A wanted formation energy sought among crystals that contain selenium

The search concerns 10 crystals that contain selenium, of which one with a formation energy of -0.58 eV/atom (within 0.03 eV/atom) is wanted. Each formation energy is calculated separately with LDA in CP2K. For every candidate, the mean atomic mass is already available, as listed below.

```
candidate   structure  mean atomic mass (u)
ZnPb5SeS5          P2                 111.7
InBiTeSe2         R3m                 121.9
GaSe        rock salt                  74.3
AlSbTeSe2         R3m                  86.9
Mg2SeS             Cm                  39.9
Y5AsTe3Se3       P3m1                  94.9
Na2ZnSe2         Ibam                  53.9
Sn4Se5S3           Cm                  80.5
HgCdSe2           R3m                 117.7
ZnAl2Se4          I-4                  62.2
```

For crystals that contain selenium, a higher mean atomic mass has mostly been found together with a higher formation energy. The next candidate is chosen on this basis.

As the first candidate, Na2ZnSe2 is calculated, and its formation energy comes out as -0.93 eV/atom. This is too low, so a crystal with a higher mean atomic mass is taken next: Sn4Se5S3, with 80.5 u. It gives -0.38 eV/atom. With a straight line through the last two results, the target is placed at a mean atomic mass of about 70.8 u. Of the candidates left, GaSe is nearest, at 74.3 u, and the result is -0.41 eV/atom. This is too high, so a crystal with a lower mean atomic mass is taken next: ZnAl2Se4, with 62.2 u. It gives -0.84 eV/atom. The search was stopped after four runs. A mean atomic mass between 62.2 u and 74.3 u is indicated for the wanted crystal, but none of the remaining candidates lies in that interval. The nearest value, -0.41 eV/atom, was found for GaSe.